For Li2CoGeO4 (P2/m), the strain along [010] under uniaxial stress giving a volume per atom of 8.76 Å³ within 0.01 Å³ is located by calculations with PBEsol in Quantum ESPRESSO. Runs can be performed at -1, 0, +1 and +2 %, and at no other setting.

Starting at +2 %, the calculation returns 8.90 Å³. It is known that stretching a crystal usually gives it more volume. As the value was too high, the search moved to +1 %, and the result was 8.85 Å³. Linear estimation from the last two runs places the target near -0.8 %. The closest available setting, -1 %, gives 8.76 Å³. The deviation from the target is within the tolerance. The search therefore ends.